Adjustment of biaxial strain in the (0001) plane to reach the required mean nearest-neighbour distance of RuBiO3 (R3c)

For RuBiO3 (R3c), the biaxial strain in the (0001) plane is varied until the mean nearest-neighbour distance equals 2.1308 Å within 0.0030 Å. Each run is a PBEsol calculation in Quantum ESPRESSO. The set of permitted settings is -3, -1.5, 0, +1.5 and +3 %. Runs outside this set are not possible.

A first calculation at 0 % returns 2.0976 Å. Status: too low. Because stretching a crystal usually moves its atoms apart, the search moves to +3 %, which yields 2.1317 Å. This satisfies the tolerance, so no further runs are needed. Total: two runs.